Goal: find, among 10 crystals of space group I-4m2, a crystal whose bulk modulus is within 6 GPa of 118 GPa. The bulk modulus of each candidate is calculated separately with MACE-MPA-0 in MACE 0.3.16. The candidates and their mean nearest-neighbour distances, as obtained in earlier calculations, are as follows.

```json
[
  {"candidate": "Zn3Te2S", "mean nearest-neighbour distance (Å)": 2.552},
  {"candidate": "Cd3Te2S", "mean nearest-neighbour distance (Å)": 2.741},
  {"candidate": "TaSi2BiO8", "mean nearest-neighbour distance (Å)": 1.754},
  {"candidate": "AlGa2Bi3", "mean nearest-neighbour distance (Å)": 2.769},
  {"candidate": "Hg3Te2S", "mean nearest-neighbour distance (Å)": 2.765},
  {"candidate": "In5AsP4", "mean nearest-neighbour distance (Å)": 2.598},
  {"candidate": "CdHgTeSe", "mean nearest-neighbour distance (Å)": 2.762},
  {"candidate": "Zr2SiSnO8", "mean nearest-neighbour distance (Å)": 1.863},
  {"candidate": "BaCoPtAs2", "mean nearest-neighbour distance (Å)": 2.652},
  {"candidate": "AlGa2SbAs2", "mean nearest-neighbour distance (Å)": 2.521}
]
```

Earlier results show a trend for crystals of space group I-4m2. Those whose mean nearest-neighbour distance is larger mostly have a lower bulk modulus, and this guides the selection.

First, Zn3Te2S is calculated. Its bulk modulus is 48 GPa.

The result falls short of the target. Moving to a smaller mean nearest-neighbour distance, we take Zr2SiSnO8 (1.863 Å), which gives 192 GPa.

To bring the value down, AlGa2SbAs2 is chosen for its larger mean nearest-neighbour distance of 2.521 Å. It yields 59 GPa.

After three runs, the search ends without a match. The results and the guiding rule place the required mean nearest-neighbour distance between 1.863 Å and 2.521 Å, but no untried candidate falls in that interval. The nearest value came from AlGa2SbAs2, with 59 GPa.